This search fixes the number of layers for which AuBr (P4_2/ncm) reaches a band gap of 1.58 eV, give or take 0.03 eV. Calculations: LDA, GPAW 26.7.0 with local orbitals. The structures come from an earlier relaxation with r2SCAN+D3(BJ), a different method from the one used here. We can run the calculations only at 1, 2, 3 and 4 layers.

First run at 4 layers: 1.51 eV. Since the first run already uses an extreme setting and its value is too low, the search can only move one way. 3 layers is next and gives 1.58 eV. That lies close enough to 1.58 eV, and the search ends after two runs.